Among 12 crystals of four elements, which one has an effective hole mass of 1.328 mₑ, to within 0.050 mₑ? Each candidate is calculated in turn with AM05, using SIESTA. Before these calculations, all structures were relaxed using PBEsol. The following table gives the minimum direct gap for each candidate, as found in earlier calculations.

| candidate | minimum direct gap (eV) |
|---|---|
| Sr2ScNbO6 (P4/mmm) | 0.865 |
| Zn5Te2Se2S (R3m) | 0.615 |
| KYTi2O6 (I-42m) | 2.080 |
| Mg4TeSe2S (P3m1) | 1.560 |
| MgTiBi2S6 (R3) | 0.882 |
| SrSn2PbO6 (I-42m) | 1.830 |
| Ca3ZrTi2O9 (P-3m1) | 2.394 |
| ZrTiPb2O6 (R3m) | 2.739 |
| HfSi2GeO8 (Imm2) | 2.512 |
| Mg2SiGeO6 (Cc) | 3.445 |
| Zn3CdSn2O8 (Pm) | 0.745 |
| YAl2GaN4 (Cm) | 2.720 |

Previous work on crystals of four elements shows that a larger minimum direct gap mostly comes with a larger effective hole mass, which gives us a sensible order in which to try the candidates.

First, HfSi2GeO8 is calculated, giving an effective hole mass of 1.592 mₑ. The value lies above the target, and the next choice is therefore KYTi2O6, with a smaller minimum direct gap of 2.080 eV. Its result is 1.059 mₑ. The last two results, joined by a straight line, point to a minimum direct gap near 2.298 eV. We therefore try Ca3ZrTi2O9 (2.394 eV), the nearest remaining candidate, and obtain 1.300 mₑ. This crystal meets the requirement, so no further candidates need to be checked.